## GaIn3N4 (Pm): solving for the share of In replaced by Al at a given mean nearest-neighbour distance

Question: at which share of In replaced by Al does the mean nearest-neighbour distance of GaIn3N4 (Pm) reach 1.97 Å, within 0.01 Å? We answer it with calculations using PET-OMAD-S in UPET. The available settings are 0, 33.3, 50, 83.3 and 100 %. There are no runs at any other setting.

The first calculation, at 50 %, yields 1.94 Å. 100 % next, since the result is too low and a single run shows no direction. It gives 1.90 Å. A straight line through the last two runs reaches the target at about 12 %. The nearest available setting is 0 %, which gives 2.05 Å. The target lies between the results at 0 % and 50 %, so next is 33.3 %, between the two. It gives 1.97 Å. This lies within the tolerance of the target, and the search is done.